### Choosing the share of Al replaced by B that gives AlAs (zinc blende) a wanted density

For AlAs (zinc blende), where does the density hit 3.672 g/cm³, to within 0.080 g/cm³, as we vary the share of Al replaced by B? We find out with PBEsol in VASP. Now, runs can be done at 0, 25, 50, 75 and 100 %, but not at any other setting.

First we try 100 %. That gives 5.221 g/cm³. The first run lay at the limit of the available settings, and its value is too high. Of the settings left, 50 % is taken next. The result is 4.318 g/cm³.

Following a straight line through the last two results lands us near 14 %. Running at the closest setting, 25 %, we get 3.983 g/cm³. The linear estimate from the last two runs is about 2 %. We take 0 %, as close as we can get, which gives 3.690 g/cm³. That is close enough, and with four runs made the search is finished.